Search over pressure for a target lattice parameter a in Sn5Te2SeS2 (I4mm)

Below, the pressure is varied for Sn5Te2SeS2 (I4mm) until its lattice parameter a lies within 0.01 Å of 4.25 Å. The calculations were done in UPET 0.3.1 with PET-OMat-S. Results can be looked up for the settings 0, 1.5, 3, 4.5 and 6 GPa, but not for any intermediate setting.

We start at 4.5 GPa, which gives 4.22 Å. We know that pressure usually shortens the lattice parameters. With the value too low, the next run uses 1.5 GPa and gives 4.29 Å.

A straight line through the last two runs reaches the target at about 3.2 GPa. The nearest setting available is 3 GPa, which gives 4.25 Å. This meets the target within the tolerance. In total the search took three runs.